Choice of share of Sn replaced by C for a target lattice parameter a in Si2Sn (Cm)

The share of Sn replaced by C at which the lattice parameter a of Si2Sn (Cm) equals 17.4380 Å, to within 0.0300 Å, is found by calculations in SevenNet with SevenNet-0. Admissible settings: 0, 8.33, 12.5 and 25 %. No intermediate values can be computed.

Starting at 0 % gives 18.1273 Å.

The first run lies at a limit of the range, and its result is too high. Only one direction is left. The run at 12.5 % gives 17.5503 Å.

The step was in the right direction but too small. At 25 %, further along, the value is 17.4340 Å.

This meets the target 17.4380 Å within the tolerance. The search ends, having taken three runs.

An exact value of 17.4380 Å corresponds, by interpolation, to about 24.57 %.